Calculations with r2SCAN+D3(BJ) in the unnamed code, one candidate at a time, should find which of 9 crystals that contain yttrium has an electronic permittivity of 5.5 within 0.1. A relaxation with r2SCAN precedes these calculations and supplies the structures. Earlier calculations give the minimum direct gap of each candidate, as the following table lists.

```
candidate  structure  minimum direct gap (eV)
Y2ScAu3O6       C2/m                      2.8
Y2ScAg3O6       C2/m                      2.8
Y2ScCu3O6       C2/m                      2.8
YAl2InO6          Cm                      3.5
LaYAl2O6        Imm2                      4.7
YScO3             Cm                      4.4
Na3Y2ScO6       C2/m                      5.0
Y2CdS4        spinel                      1.6
LuYAl2O6        Imm2                      5.1
```

To choose among the candidates, the search uses what earlier results show for crystals that contain yttrium, namely that a larger minimum direct gap mostly comes with a lower electronic permittivity. The first candidate, Y2ScCu3O6, gives 4.9. This is too low, so the next candidate has a smaller minimum direct gap: Y2CdS4, with 1.6 eV. It gives 5.5. After two runs, Y2CdS4 gives 5.5 and meets the target of 5.5.